Using PBEsol in GPAW, we search for the biaxial strain in the (100) plane that gives Si2GeC (I-42d) a maximum zone-centre phonon frequency without LO shift of 694.2 cm⁻¹, within 2.0 cm⁻¹. At settings other than -1.5, -0.75, 0, +0.75 and +1.5 %, no runs could be done.

A first run at -1.5 % results in 727.2 cm⁻¹.

With the first run at the limit of the range and its value too high, only the settings on the far side were left to try. -0.75 % came next and gave 714.3 cm⁻¹.

A straight line through the last two runs reaches the target at about +0.42 %. The nearest available setting is +0.75 %, which gives 693.5 cm⁻¹.

The difference from the target is within the tolerance, and the search was complete after three runs.